## Electron affinity across films that contain zinc and choice of a crystal with the wanted value

Which of 12 films that contain zinc has an electron affinity of 3.34 eV, within 0.10 eV? To answer this, the electron affinity was calculated for one candidate at a time with LDA in SIESTA. Structural relaxation had been carried out separately with PBEsol, prior to the calculations reported here. The band gap of each candidate, known from earlier calculations, is listed in the following table.

| candidate | crystal structure | film | band gap (eV) |
|---|---|---|---|
| Mg4ZnO5(010) | Immm | 8.4 Å | 3.04 |
| ZnCdO2(11-20) | P3m1 | 8.4 Å | 0.85 |
| MgZnO2(001) | I4_1/amd | 8.5 Å | 1.61 |
| Zn4CdTe5(11-20) | R3m | 6.5 Å | 1.77 |
| MgZn2S3(11-20) | P3m1 | 3.9 Å | 3.24 |
| Ba2ZnO3(001) | C2/c | 12.4 Å | 2.48 |
| Zn4TeSe2S(11-20) | P3m1 | 10.0 Å | 1.82 |
| Mg5Zn10Te9Se6(100) | – | 11 Å, Se at the surface | 1.65 |
| Mg3Zn2O5(100) | C2/m | 13.0 Å | 0.29 |
| BaSrZnAs2(11-20) | P3m1 | 6.6 Å | 0.97 |
| MgZn2CdO4(11-20) | P3m1 | 8.3 Å | 1.23 |
| TiZnO3(0001) | R-3 | 13.8 Å | 3.12 |

In earlier results for films that contain zinc, a larger band gap usually came with a smaller electron affinity. Candidates were selected with this in mind.

1. For Mg3Zn2O5(100), the first candidate, the result is 3.96 eV.
2. The value lies above the target. The search therefore moves to ZnCdO2(11-20), whose band gap of 0.85 eV is larger, and obtains 5.07 eV.
3. This step, to ZnCdO2(11-20), took the result away from the target despite the rule of thumb, and the band gap is therefore not all that matters. As the value is above the target, Ba2ZnO3(001) is chosen next for its larger band gap of 2.48 eV, and it gives 1.31 eV.
4. A linear estimate from the last two results places the target near a band gap of 1.60 eV, so MgZnO2(001), at 1.61 eV the closest among those left, is calculated next. It yields 3.27 eV.

Hence this crystal is the one being looked for, and no further candidates need to be examined.